# Crystals of space group I4mm screened by effective hole mass

Which of 11 crystals of space group I4mm has an effective hole mass of 0.43 mₑ, within 0.01 mₑ? We calculate the effective hole mass with mBJ in VASP, one candidate at a time. The geometry of each crystal was relaxed earlier, using PBEsol. The table below lists the band gap for every candidate, taken from earlier calculations.

```
candidate      band gap (eV)
HfTiSn2O6                2.0
YScAlN3                  1.3
HfTiGe2O6                2.3
YSc3InN5                 1.1
TiSnPb2O6                3.0
ScAlGaN3                 1.8
ZrHfTi2Pb4O12            3.2
ZrTiGe2O6                2.5
ZrSnPb2O6                3.4
Zr2TiSnPb4O12            3.3
HfSnPb2O6                3.4
```

Earlier results for crystals of space group I4mm link the two properties: a larger band gap mostly comes with a larger effective hole mass. This holds for crystals of space group I4mm, and we use it to guide the choice.

We start with Zr2TiSnPb4O12. The result is 0.75 mₑ. The result is too high. We move to a smaller band gap and take YScAlN3 (1.3 eV). It gives 0.49 mₑ. This is too high, so we go to a crystal with a smaller band gap. That is YSc3InN5, with 1.1 eV. Its result is 0.43 mₑ. This is the crystal we were looking for.